Which of 15 crystals of space group I-42m has a band gap of 1.3 eV, within 0.1 eV? The band gap is calculated with r2SCAN in VASP 6.6.1 for one candidate at a time. Earlier calculations give the following values of formation energy for the candidates.

| candidate | formation energy (eV/atom) |
|---|---|
| Al3Co4SiGe4 | −0.185 |
| Rb2KNbO8 | −1.570 |
| BaAg2GeS4 | −0.939 |
| Cu2HgSiS4 | −0.501 |
| AlAuHg2S4 | −0.457 |
| In2CdSiAs4 | −0.294 |
| MgGa2Se4 | −0.919 |
| ZnIn2Te4 | −0.502 |
| NbCu3Te4 | −0.155 |
| Zr4H3F | −0.908 |
| CdCu2SnSe4 | −0.453 |
| Zn2GaAgSe4 | −0.685 |
| MgBe3O4 | −2.888 |
| ScGaAg2S4 | −0.943 |
| Mg2GaCuTe4 | −0.667 |

For crystals of space group I-42m, earlier results indicate that band gaps mostly fall as formation energies rise. Candidates are chosen accordingly.

MgGa2Se4 is calculated first: 1.7 eV. Above target. Mg2GaCuTe4, whose formation energy is higher at −0.667 eV/atom, gives 1.3 eV. With a target of 1.3 eV, this crystal meets the criterion, and no further crystals are needed.